We want to find, among 11 films that contain nitrogen, a crystal whose ionisation energy is 5.1 eV, allowing 0.1 eV. The ionisation energy is calculated for one candidate after another with revPBE in SIESTA. The crystal structures were relaxed beforehand with PBEsol. Before choosing, we list the band gap of each candidate, which earlier calculations have already provided.

```
candidate        crystal structure                     film  band gap (eV)
Hf2SN2(11-20)             P6_3/mmc                    7.1 Å           1.88
GaAlN2(11-20)                 P3m1                    6.3 Å           2.41
ScAlInN3(11-20)               P3m1                    9.4 Å           0.45
BN(110)                          –    8 Å, B at the surface           2.48
Mg2SiSnN4(100)                 I-4                   11.8 Å           0.20
YScInN3(001)                     –   10 Å, Y at the surface           0.70
ScAlN2(11-20)                 P3m1                    6.7 Å           2.45
B2PN(11-20)                   P3m1                    5.8 Å           0.89
In2AsN(11-20)                 P3m1                    5.8 Å           0.47
Sc3AlIn2N6(100)               C2/m                   14.3 Å           0.45
Sc2InN3(001)                     –  10 Å, Sc at the surface           0.80
```

In earlier results for films that contain nitrogen, the band gap and the ionisation energy mostly rise together: a larger band gap tends to come with a higher ionisation energy. This informs which candidate we take.

The first candidate is BN(110), and its ionisation energy comes out as 6.5 eV. We are above the target, so we move to a smaller band gap and take Hf2SN2(11-20) (1.88 eV). The result is 5.9 eV. From a linear estimate based on the last two results, the target lies at a band gap of about 1.08 eV. The nearest remaining candidate, B2PN(11-20) with 0.89 eV, gives 5.1 eV. That matches the target of 5.1 eV, so this crystal is the one sought.